Picking a crystal with a given formation energy from crystals that contain strontium

Using PBEsol in VASP, we calculate the formation energy of 13 crystals that contain strontium one by one until one comes within 0.090 eV/atom of −2.549 eV/atom. Known mean atomic mass of the candidates:

```
candidate	structure	mean atomic mass (u)
Ba3SrNb2O9	P6_3/mmc	55.29
SrCd2CO	P3m1	68.09
SrHf2W2S6	P4/mmm	91.33
Sr3Mn2O7	I4/mmm	40.39
Ba2SrHfTi2O9	Cmmm	52.03
BaSrFeBiO6	F-43m	58.58
SrCaInPd2	Cc	91.07
Sr3Nb2O8	R-3m	44.36
SrIF	P6_3/mmc	77.84
BaSrZnAs2	P3m1	88.03
SrNiO2	Pnma	44.58
SrAg2SnS4	C2/m	68.79
SrHgO2	Pnma	80.05
```

Earlier results for crystals that contain strontium show that those with a higher mean atomic mass mostly have a higher formation energy. We use that to pick the next candidate.

We start with SrNiO2, which gives −1.734 eV/atom. The result is above the target, so we move to a lower mean atomic mass and try Sr3Mn2O7, at 40.39 u. It gives −2.486 eV/atom. This crystal meets the target of −2.549 eV/atom within the tolerance, and the search ends.